Control of mean nearest-neighbour distance in TiCdN2 (R-3m) by biaxial strain in the (0001) plane

Problem: determine the biaxial strain in the (0001) plane that gives TiCdN2 (R-3m) a mean nearest-neighbour distance of 2.1852 Å ± 0.0010 Å. Method: PET-OMat-S, as run in UPET 0.3.1. Calculations are available only at the following settings: -0.8, 0, +0.8 and +1.6 %.

At +0.8 %, the starting point, the result is 2.2012 Å. Result so far: too high. Physical basis for the next step: stretching a crystal usually moves its atoms apart. Next setting: -0.8 %, giving 2.1855 Å. This agrees with the target of 2.1852 Å to within the tolerance, which ends the search after two runs.